Finding the biaxial strain in the (0001) plane at which ZnBeS2 (P3m1) reached a chosen mean nearest-neighbour distance

We searched for the biaxial strain in the (0001) plane at which ZnBeS2 (P3m1) had a mean nearest-neighbour distance of 2.1643 Å, allowing a deviation of 0.0020 Å. All runs used PBE in VASP. We could only run calculations at -3, -1.5, 0, +1.5 and +3 %, so we limited the search to these settings.

At 0 %, the first calculation gave 2.1762 Å. We were too high at this stage. Since stretching a crystal usually moves its atoms apart, we moved to -1.5 %, on the side that should correct this. That run gave 2.1653 Å. This was close enough. The setting -1.5 % gave 2.1653 Å, and the search was finished after two runs.